Calculations with PBE in Quantum ESPRESSO are used to find a thickness of a film with (100) faces for BeO (P4_2/mnm). At that setting, the band gap should equal 5.706 eV within 0.010 eV. Runs are possible at 4.6, 7, 9.3 and 11.6 Å, and at no other setting.

We begin at 4.6 Å. The result is 5.353 eV. The value from the first run is too low. That run used the outermost setting, so nothing lies further in that direction. We therefore turn to 7 Å, and obtain 5.661 eV. The direction was correct, yet the target was not reached. We continue to 11.6 Å. The result is 5.700 eV. The target of 5.706 eV is thus met. The search required three runs.